For Cu3AgO2 (R-3m), the goal is a volume per atom of 12.034 Å³ within 0.080 Å³, and PBEsol calculations in VASP are used to find the pressure that achieves it. Only the settings 0, 4, 8 and 16 GPa were available for the calculations, and any answer must be drawn from them.

The first run, at 0 GPa, gives 13.772 Å³. The value so far was too high. Because pressure lowers the volume per atom, the next run used 4 GPa, which gave 13.222 Å³.

The straight line through the two latest points crosses the target at about 12.6 GPa, and the nearest available setting, 16 GPa, yields 12.084 Å³. The result falls within the tolerance, which ends the search after three runs.